We search 10 crystals of space group P4mm that contain silver for an elastic constant C13 of 105.1 GPa. The tolerance is 2.0 GPa. Candidates are calculated one after the other with PBEsol in the unnamed plane-wave code.

Earlier calculations provide the following values of formation energy.

```
candidate   formation energy (eV/atom)
Cu2AgPt                         -0.009
Ti2CuAg                         -0.100
CuAgIrRu                         0.158
AlCu2Ag                         -0.080
TiCuAgRu                        -0.125
TiAlCuAg                        -0.169
Na2Ag2TeSe                      -0.549
ZrAlCuAg                        -0.206
TiCuAgW                          0.117
NbAlCuAg                        -0.115
```

For crystals of space group P4mm that contain silver, formation energy and elastic constant C13 mostly rise together in earlier results. A higher formation energy therefore suggests a higher elastic constant C13.

A first calculation, for NbAlCuAg, gives 123.2 GPa.

This is too high, so a crystal with a lower formation energy is next: ZrAlCuAg, with -0.206 eV/atom. It gives 114.5 GPa.

Since the value is too high, we try Na2Ag2TeSe. Its formation energy of -0.549 eV/atom is lower. The result is 27.1 GPa.

The search ended without a match. The results so far and the search rule place the wanted formation energy between -0.549 eV/atom and -0.206 eV/atom. No untried candidate falls in that range. The closest result was that of ZrAlCuAg, at 114.5 GPa.